## The share of Zn replaced by Cd at which ZnS (zinc blende) attains a prescribed density

This section determines, by calculation with PBE in GPAW, the share of Zn replaced by Cd that gives ZnS (zinc blende) a density of 4.29 g/cm³ to within 0.03 g/cm³. At settings other than 0, 25, 50, 75 and 100 %, no runs could be done.

Starting at 75 %, one obtains 4.53 g/cm³. This value is too high. Since a single run does not indicate in which direction to proceed, a second run is made at 50 %. It gives 4.39 g/cm³. A straight line through the last two runs reaches the target at about 32 %. The nearest available setting is 25 %, which gives 4.22 g/cm³. The search ends without a setting that satisfies the tolerance. The results for 25 % and 50 %, which are neighbours in the available range, enclose the target of 4.29 g/cm³. The closer one belongs to 25 % and equals 4.22 g/cm³. The linear estimate for the target is 35 %.

All runs of this section are collected in the following table in chronological order.

<table>
<tr><th>share replaced (%)</th><th>density (g/cm³)</th></tr>
<tr><td>75</td><td>4.53</td></tr>
<tr><td>50</td><td>4.39</td></tr>
<tr><td>25</td><td>4.22</td></tr>
</table>